Aim: among 9 films with (100) faces, find one with an ionisation energy of 4.856 eV, within 0.100 eV. Candidates are calculated one by one with PW91 in VASP. Crystal structures were relaxed with PBE before these calculations. Values of band gap for the candidates come from earlier calculations and are given below.

\begin{tabular}{lrrr}
\hline
candidate & crystal structure & film & band gap (eV) \\
\hline
GaAlAs2(100) & Pmn2\_1 & 8.1 Å & 1.55 \\
CdSO4(100) & Pmn2\_1 & 13.2 Å & 2.79 \\
SiGeO4(100) & Cmmm & 12.3 Å & 2.57 \\
LaTi2TaO8(100) & I-4m2 & 10.6 Å & 2.68 \\
BiSbSe3(100) & Pnma & 11.6 Å & 0.96 \\
Ga2O3(100) & C2/m & 12.1 Å & 2.00 \\
Cs2Se3(100) & Cmc2\_1 & 4.1 Å & 1.41 \\
In3Cu5O4(100) & P2 & 4.5 Å & 0.46 \\
Pb5Te2Se3(100) & C2/m & 6.5 Å & 0.36 \\
\hline
\end{tabular}

Earlier results for films with (100) faces show that those with a larger band gap mostly have a higher ionisation energy. This guides the choice here, though the rule is drawn from films with (100) faces only.

CdSO4(100) is calculated first and gives 7.701 eV.

Too high. The next candidate should have a smaller band gap, so BiSbSe3(100) (0.96 eV) is tried. It gives 5.381 eV.

A straight line through the last two results puts the target at a band gap of about 0.55 eV. Of those left, In3Cu5O4(100) comes nearest (0.46 eV) and gives 4.324 eV.

The search has come to an end with no match for 4.856 eV. Judging by the results and the rule behind the search, the band gap ought to be between 0.46 eV and 0.96 eV. None of the untried candidates sits in that band. Of those tried, BiSbSe3(100) was nearest, with 5.381 eV.